Among 11 films that contain arsenic, a crystal is sought whose ionisation energy is 5.0 eV, to within 0.1 eV. For this purpose the ionisation energy is calculated candidate by candidate with PBEsol using GPAW 26.7.0.

From earlier calculations, the mean nearest-neighbour distance is known for each of the candidates. The table below gives these values.

<table>
<tr><th>candidate</th><th>crystal structure</th><th>film</th><th>mean nearest-neighbour distance (Å)</th></tr>
<tr><td>Al3As2P(11-20)</td><td>P3m1</td><td>7.9 Å</td><td>2.3912</td></tr>
<tr><td>ScAlIn2As4(11-20)</td><td>P3m1</td><td>10.6 Å</td><td>2.5432</td></tr>
<tr><td>CaCdAsBr(11-20)</td><td>P-6m2</td><td>9.6 Å</td><td>2.6865</td></tr>
<tr><td>Al3BiSbAs(11-20)</td><td>P3m1</td><td>8.6 Å</td><td>2.5708</td></tr>
<tr><td>In2AsP(11-20)</td><td>R3m</td><td>4.2 Å</td><td>2.5161</td></tr>
<tr><td>CaYAsS(110)</td><td>P4/mmm</td><td>8.5 Å</td><td>2.8105</td></tr>
<tr><td>Al2AsP(11-20)</td><td>R3m</td><td>9.9 Å</td><td>2.3714</td></tr>
<tr><td>GaIn3Sb2As2(010)</td><td>Cm</td><td>11.0 Å</td><td>2.5908</td></tr>
<tr><td>Nb2AsP(010)</td><td>Pc</td><td>14.3 Å</td><td>2.5095</td></tr>
<tr><td>AlGa4As5(11-20)</td><td>R3m</td><td>6.0 Å</td><td>2.4552</td></tr>
<tr><td>NaZnAs(100)</td><td>P4/nmm</td><td>8.2 Å</td><td>2.6436</td></tr>
</table>

For films that contain arsenic, a larger mean nearest-neighbour distance has mostly been found to go with a lower ionisation energy in earlier results, and the choice of the next candidate is guided accordingly.

As the first candidate, In2AsP(11-20) is taken. Its ionisation energy comes out as 5.2 eV.

The value is too high. The next candidate is therefore Al3BiSbAs(11-20), whose mean nearest-neighbour distance is larger, at 2.5708 Å, and for which 4.8 eV is obtained.

A linear estimate from the last two results puts the target at a mean nearest-neighbour distance of about 2.5434 Å. The closest remaining candidate is ScAlIn2As4(11-20) (2.5432 Å), for which 5.0 eV is obtained.

This crystal is therefore the one that was sought, and the search ends.